Finding the strain along [11-20] under uniaxial stress that gives ZrHfNbN3 (P-3m1) the desired volume per atom

At which strain along [11-20] under uniaxial stress does the volume per atom of ZrHfNbN3 (P-3m1) come to 11.566 Å³, within 0.008 Å³? The question was answered with PBE calculations carried out in VASP. Runs are available at -2, -1, 0, +1 and +2 % and at no other settings, which means the setting in question can only be one of these.

Starting at +1 %, the calculation gives 11.548 Å³.

It is known that stretching a crystal usually gives it more volume. With the current value too low, this pointed the search toward +2 %, and the run there gave 11.588 Å³.

Although 11.566 Å³ falls between the results of the adjacent settings +1 % and +2 %, neither lies within the tolerance, so the search ends without a match. The best available setting is +1 %, giving 11.548 Å³, and interpolating linearly between the two results gives about +1.5 %.